The target is a formation energy of -0.33 eV/atom, within 0.07 eV/atom. The candidates are 13 crystals that contain aluminium. Each is calculated in turn with PET-MAD-S 1.6 in UPET 0.3.1.

The mean nearest-neighbour distances below are taken from earlier calculations, one per candidate.

| candidate | structure | mean nearest-neighbour distance (Å) |
|---|---|---|
| YAl3In2N6 | P3m1 | 2.170 |
| Al2GaIn3Sb3As3 | Cm | 2.611 |
| Al3In | P-6m2 | 2.849 |
| AlGaIn2Sb4 | Pmm2 | 2.717 |
| ScAlN2 | R3m | 1.943 |
| AlGaRh2 | R-3m | 2.572 |
| AlPt7 | Fm-3m | 2.773 |
| AlGaAg2Se4 | I-4 | 2.467 |
| Al3BSb4 | Pmm2 | 2.551 |
| AlCu | C2/m | 2.445 |
| SrAlGeH | P3m1 | 2.121 |
| YSc2AlN4 | I4/mmm | 2.141 |
| Al2CuRu | Cmmm | 2.554 |

Earlier results for crystals that contain aluminium show a pattern. Those with a larger mean nearest-neighbour distance mostly have a higher formation energy. This guides the choice.

1. AlGaIn2Sb4 is calculated first. Its formation energy is -0.23 eV/atom.
2. The value is too high. We choose Al2GaIn3Sb3As3, whose mean nearest-neighbour distance is smaller, at 2.611 Å. It returns -0.27 eV/atom.

That is the crystal we wanted. The search took two runs.